We want the biaxial strain in the (001) plane that brings the mean nearest-neighbour distance of BaAg2SnS4 (I222) to 2.5376 Å, allowing 0.0002 Å either way. Calculations with r2SCAN in VASP 6.6.1 settle this. The workflow supports runs at -0.5, 0, +0.5 and +1 % and at no other settings.

The first run, at 0 %, gives 2.5344 Å. With the value too low at this point, the physics helps: stretching a crystal usually moves its atoms apart. Following that, the next setting is +0.5 %, which gave 2.5372 Å. The last step helped but did not go far enough, so we move on to +1 %. The result there is 2.5381 Å. This one does not resolve. The target, 2.5376 Å, falls between the results for the neighbouring settings +0.5 % and +1 %, and both are outside the tolerance. +0.5 % is the closer of the two, giving 2.5372 Å. A straight-line estimate places the target at about +0.72 %.